**The bulk modulus across crystals of space group P6_3/m and the search for a chosen value**

The question addressed here is which of 10 crystals of space group P6_3/m has a bulk modulus of 72 GPa, within 5 GPa. The bulk modulus is calculated with PBEsol in the unnamed code for one candidate at a time. As a starting point, the table below collects the mean nearest-neighbour distance of each candidate, as obtained in earlier calculations.

```json
[
  {"candidate": "Ti4Al3", "mean nearest-neighbour distance (Å)": 2.7010},
  {"candidate": "Sn3P4", "mean nearest-neighbour distance (Å)": 2.5161},
  {"candidate": "Nb3S4", "mean nearest-neighbour distance (Å)": 2.4628},
  {"candidate": "Ge3N4", "mean nearest-neighbour distance (Å)": 1.8370},
  {"candidate": "BaMo3Te3", "mean nearest-neighbour distance (Å)": 2.8398},
  {"candidate": "Nb3Te4", "mean nearest-neighbour distance (Å)": 2.7856},
  {"candidate": "Si3As3N", "mean nearest-neighbour distance (Å)": 2.0150},
  {"candidate": "Sn3N4", "mean nearest-neighbour distance (Å)": 2.0298},
  {"candidate": "Si3N4", "mean nearest-neighbour distance (Å)": 1.7360},
  {"candidate": "Nb3Se4", "mean nearest-neighbour distance (Å)": 2.5891}
]
```

Earlier results for crystals of space group P6_3/m show that those with a larger mean nearest-neighbour distance mostly have a lower bulk modulus, and this trend guides the choice of candidates.

For the first candidate, Nb3S4, the result is 103 GPa. Since this is too high, a crystal with a larger mean nearest-neighbour distance is taken next: Ti4Al3, with a mean nearest-neighbour distance of 2.7010 Å, which gives 119 GPa. With Ti4Al3, the result moves away from the target rather than towards it, indicating that the mean nearest-neighbour distance is not the whole story. The search continues with the remaining candidates. Because the value exceeds the target, BaMo3Te3 is tried next, since its mean nearest-neighbour distance of 2.8398 Å is larger. It returns 57 GPa. A straight line through the last two results puts the target at a mean nearest-neighbour distance of about 2.8062 Å. Among the remaining candidates, Nb3Te4 comes nearest, with 2.7856 Å, and it gives 69 GPa. This crystal is therefore the one that was sought, and the search ends here.